This search looks for the share of Sc replaced by Al at which Y2Sc3InN6 (C2/m) has a volume per atom of 12.44 Å³, within 0.08 Å³. Each run uses PET-OMat-S in UPET 0.3.1. Runs are available only at 0, 33.3, 66.7 and 100 %.

At 100 %, the first run gives 11.25 Å³.

The starting setting was the most extreme one available. Its value fell short of the target. Settings on the far side do not exist, so the search moved the other way. With 66.7 %, the value is 12.03 Å³.

The value moved toward the target but fell short. So the next run goes further, to 33.3 %. It gives 12.45 Å³.

This is within the tolerance of the target, so the search stops.

By interpolation, the setting for exactly 12.44 Å³ is about 34.1 %.